The task is to find the strain along the line at right angles to a shortest lattice vector under uniaxial stress at which the mean nearest-neighbour distance of SnSeS (single layer) reaches 2.6667 Å, within 0.0006 Å. rev-vdW-DF2 calculations in CP2K provide the answer. The available runs cover 0, +0.75, +1.5 and +2.25 % and no settings in between.

A first calculation at 0 % returns 2.6613 Å. The current result is too low, and stretching a crystal usually moves its atoms apart. The search therefore tries +1.5 % next and obtains 2.6708 Å. The straight line through the two latest runs hits the target at about +0.85 %. We take +0.75 %, the nearest setting, and obtain 2.6668 Å. That meets the target of 2.6667 Å within the tolerance, and the search stops.

For reference, the table lists each run described above in order of execution.

| strain (%) | mean nearest-neighbour distance (Å) |
|---|---|
| 0 | 2.6613 |
| 1.5 | 2.6708 |
| 0.75 | 2.6668 |